At which biaxial strain in the (0001) plane does the volume per atom of Ge2Sb2Te5 (P-3m1) reach 30.1 Å³, within 0.1 Å³? I answer this with rev-vdW-DF2 calculations in VASP. Keep in mind that the calculations cover just 0, +0.75, +1.5 and +2.25 %. Values in between were not computed.

I start at +1.5 % and get 30.6 Å³.

With the value too high, I look at what we know: stretching a crystal usually gives it more volume. This points me to 0 %, and that run gives 30.1 Å³.

This meets the target of 30.1 Å³ within the tolerance, and the search stops.